Which of the 9 crystals that contain zinc reaches a maximum zone-centre phonon frequency without LO shift of 233 cm⁻¹, within 10 cm⁻¹? To answer this, PBE+D3(BJ) calculations in GPAW 26.7.0 are run for one candidate at a time. Earlier calculations give the bulk modulus of each candidate, as listed below.

<table>
<tr><th>candidate</th><th>structure</th><th>bulk modulus (GPa)</th></tr>
<tr><td>ZnGeBr6</td><td>R3</td><td>16.68</td></tr>
<tr><td>ZnCdCl4</td><td>C2/m</td><td>23.94</td></tr>
<tr><td>ZnCdCl4</td><td>P2/m</td><td>22.54</td></tr>
<tr><td>NaZn3</td><td>Cu3Au type</td><td>45.20</td></tr>
<tr><td>Zn2PBr</td><td>P3m1</td><td>37.43</td></tr>
<tr><td>MgZnBr4</td><td>C2/m</td><td>21.56</td></tr>
<tr><td>ZnTe</td><td>zinc blende</td><td>50.03</td></tr>
<tr><td>ZnSiN2</td><td>R3m</td><td>181.62</td></tr>
<tr><td>ZnO</td><td>wurtzite</td><td>137.13</td></tr>
</table>

For crystals that contain zinc, earlier results point to a link: a higher bulk modulus usually comes with a higher maximum zone-centre phonon frequency without LO shift. The search uses this as a guide.

First in line is ZnSiN2, whose maximum zone-centre phonon frequency without LO shift is 1007 cm⁻¹.

This is too high, so a crystal with a lower bulk modulus is next: ZnGeBr6, with 16.68 GPa. It gives 237 cm⁻¹.

Here the search stops, since this crystal meets the target within the tolerance.